The aim was to find, among 11 aluminium vacancies, a crystal with a defect formation energy of 3.78 eV within 0.20 eV. Calculations used PBE in Quantum ESPRESSO 7.5, one candidate after another.

Earlier calculations give the maximum shift of a host atom of every candidate. These values are listed below.

```
candidate  crystal structure                                                                              defect  max. shift of a host atom (Å)
Y2ScAlN4                P2/m                                                        Al vacancy, cell of 31 atoms                           0.20
AlAs             zinc blende                                                        Al vacancy, cell of 53 atoms                           0.08
LiAlS2                  P3m1                                                        Al vacancy, cell of 35 atoms                           0.46
TiAl                 WC type                                                        Al vacancy, cell of 35 atoms                           0.02
ZrAl3                 I4/mmm                                          Al vacancy (site 2 of 2), cell of 35 atoms                           0.04
CaAlF5                  C2/c                                                        Al vacancy, cell of 27 atoms                           0.49
Al3InN4                Pm-3m                                                        Al vacancy, cell of 31 atoms                           0.21
Al2CS                    R3m  Al vacancy (3-fold site), −2% biaxial strain in the (0001) plane, cell of 27 atoms                           0.24
Al6C3N2                 R-3m                                  Al vacancy (next to 1 C and 3 N), cell of 32 atoms                           0.76
AlGaCu2S4                I-4                                                        Al vacancy, cell of 31 atoms                           0.16
Ti2AlN              P6_3/mmc                                                        Al vacancy, cell of 31 atoms                           0.05
```

For aluminium vacancies, earlier results show that the defect formation energy is mostly higher where the maximum shift of a host atom is larger. The search made use of this.

For the Al vacancy in Ti2AlN, the first candidate, the defect formation energy is 3.11 eV. The value is too low. The next candidate, the Al vacancy in AlAs, has a larger maximum shift of a host atom of 0.08 Å and gives 2.85 eV. For the Al vacancy in AlAs, the value went the wrong way. The maximum shift of a host atom alone does not decide the result. To raise the result, we chose the Al vacancy in AlGaCu2S4, whose maximum shift of a host atom is larger (0.16 Å). This gives 3.82 eV. This is the crystal that was sought.